Among 10 films with (110) faces, the search looks for an electron affinity of 3.183 eV, within 0.100 eV. Each candidate is calculated in turn with r2SCAN in VASP. Before these calculations, each structure was relaxed with PBEsol. Earlier calculations give the following band gap for the candidates.

\begin{tabular}{lrrr}
\hline
candidate & crystal structure & film & band gap (eV) \\
\hline
Si3SO5(110) & – & 11 Å, S at the surface & 3.5 \\
SnPbTe2(110) & – & 10 Å, Sn at the surface & 0.3 \\
CdSe(110) & zinc blende & 12.9 Å & 1.6 \\
NaBr(110) & rock salt & 12.6 Å & 4.5 \\
SiC(110) & zinc blende & 10.8 Å, H-capped & 2.2 \\
GaCuTe2(110) & I-42d & 8.5 Å & 1.0 \\
GaSb(110) & zinc blende & 8.6 Å & 0.7 \\
PbSe(110) & rock salt & 10.8 Å & 0.2 \\
BaZnF4(110) & Cmc2\_1 & 8.0 Å & 5.3 \\
NaLiCl2(110) & P4/mmm & 13.4 Å & 6.2 \\
\hline
\end{tabular}

Earlier results for films with (110) faces show that those with a larger band gap mostly have a smaller electron affinity. This guides the choice here.

Calculated first, BaZnF4(110) has an electron affinity of 1.155 eV.

Too low. Next comes SiC(110), with a smaller band gap of 2.2 eV, giving 3.119 eV.

That matches the target of 3.183 eV, so this is the crystal sought. The search ends after two runs.